We search 12 films with (11-20) faces for one with an electron affinity of 3.70 eV, allowing 0.09 eV either way. Each candidate is calculated on its own, with PBEsol+D3 in SIESTA 5.4.2. The crystal structures themselves come from an earlier relaxation with PBEsol, a separate method. Earlier calculations give us the band gap of every candidate, listed here:

| candidate | crystal structure | film | band gap (eV) |
|---|---|---|---|
| Mg3P2(11-20) | P-3m1 | 12.4 Å | 0.970 |
| Al4GaP5(11-20) | R3m | 7.7 Å | 1.231 |
| LaGaO3(11-20) | R-3c | 11.1 Å | 2.740 |
| K2SeBr2O5(11-20) | – | 12 Å, Se at the surface | 2.307 |
| La2SO2(11-20) | P-3m1 | 8.0 Å | 2.472 |
| GaSb(11-20) | wurtzite | 10.8 Å | 0.923 |
| GaIn3N4(11-20) | R3m | 8.6 Å | 0.498 |
| KBrO3(11-20) | – | 12 Å, O at the surface | 3.885 |
| Al2O3(11-20) | R-3c | 7.2 Å | 3.161 |
| AlIn3P4(11-20) | P3m1 | 8.1 Å | 1.783 |
| ZnGeO3(11-20) | R3c | 5.0 Å | 1.293 |
| MgZnTe2(11-20) | R3m | 8.8 Å | 2.370 |

Earlier results tell us something useful about films with (11-20) faces: when the band gap is larger, the electron affinity is mostly smaller. This guides which candidate we pick.

1. For Mg3P2(11-20), the first one we try, the electron affinity is 3.19 eV.
2. The value is below the target. We move to a smaller band gap and pick GaIn3N4(11-20), with 0.498 eV, which gives 4.57 eV.
3. The linear estimate from the last two results is a band gap of about 0.796 eV. Among those left, GaSb(11-20) is nearest at 0.923 eV, and its result is 3.71 eV.

This crystal matches the target of 3.70 eV, so we are done after three runs.